Screening films with (100) faces by minimum direct gap

The question here is which of 16 films with (100) faces has a minimum direct gap of 1.54 eV, within 0.10 eV. We calculate the minimum direct gap one candidate at a time, with r2SCAN+D3(BJ) in the unnamed code. Earlier calculations give the mean nearest-neighbour distance of all candidates, collected in the following table.

```
candidate        crystal structure    film  mean nearest-neighbour distance (Å)
BaCdPF(100)                 P4/nmm   8.7 Å                               2.5626
ZnCd2Se2S(100)               I-4m2   8.4 Å                               2.4533
ZrSO(100)                   P4/nmm   3.6 Å                               2.2620
ScZrTaO6(100)               P4_2nm   4.8 Å                               1.9150
MgZnHgTe3(100)                Imm2  11.2 Å                               2.6946
V2O5(100)                     Pmmn   7.1 Å                               1.6619
LaSbO4(100)                   Pbcn   8.1 Å                               2.0144
Zn4CdTe4Se(100)               Imm2   8.6 Å                               2.5417
ZnO(100)                  P4_2/mnm   8.3 Å                               1.8839
ZrHfO4(100)                   Pmmn   7.2 Å                               2.0126
Zn2GeSnAs4(100)                I-4   8.6 Å                               2.4401
SnO2(100)                   rutile   9.7 Å                               2.0255
HfO2(100)                 P4_2/nmc   8.9 Å                               2.0495
NaScZn4N4(100)                P2/m  17.3 Å                               2.0551
CdSO4(100)                  Pmn2_1  16.3 Å                               1.6018
KLaHf2O6(100)                I-42m   8.5 Å                               2.1179
```

Among films with (100) faces, a larger mean nearest-neighbour distance has mostly gone with a smaller minimum direct gap in earlier results, and the search uses this to choose candidates.

The first candidate is ScZrTaO6(100), and its minimum direct gap comes out at 4.50 eV. That is too high, so we move to a crystal with a larger mean nearest-neighbour distance: MgZnHgTe3(100), at 2.6946 Å. It gives 1.57 eV. This is the crystal we were looking for, and the search ends here.